Log: longitudinal speed of sound of PbSe (rock salt) as a function of pressure

I am searching for the pressure that brings the longitudinal speed of sound of PbSe (rock salt) to 3.48 km/s, within 0.03 km/s. Each run is a PET-OMAD-S calculation in UPET 0.3.1. The settings open to me are 0, 2, 4, 6 and 8 GPa, and nothing else.

Starting at 0 GPa, I get 3.03 km/s.

My starting point was already at the end of the range, and the result there was too low. That leaves only one direction to go, so the next run was 2 GPa, which gave 3.17 km/s.

Drawing a straight line through the last two points puts the target near 6.4 GPa. At 6 GPa, the nearest available, the result is 3.47 km/s.

This is within tolerance, so the search ends after three runs.

I list every run so far below, in the order in which it was made.

| pressure (GPa) | longitudinal speed of sound (km/s) |
|---|---|
| 0 | 3.03 |
| 2 | 3.17 |
| 6 | 3.47 |